### Setting the shear strain between [001] and [100] to match a wanted mean nearest-neighbour distance for Fe3CoNi5Pt3 (Pmmm)

This search looks for the shear strain between [001] and [100] that brings the mean nearest-neighbour distance of Fe3CoNi5Pt3 (Pmmm) to 2.495 Å within 0.001 Å, using LAMMPS with EAM. Calculations are possible at 0, +0.75, +1.5 and +2.25 %, and at no other settings.

Our first setting is 0 %, which gives 2.509 Å.

With the first run at the end of the range already too high, every remaining candidate lies on one side. The workflow picks +1.5 % and obtains 2.495 Å. This meets the target within the tolerance. The search took two runs in total.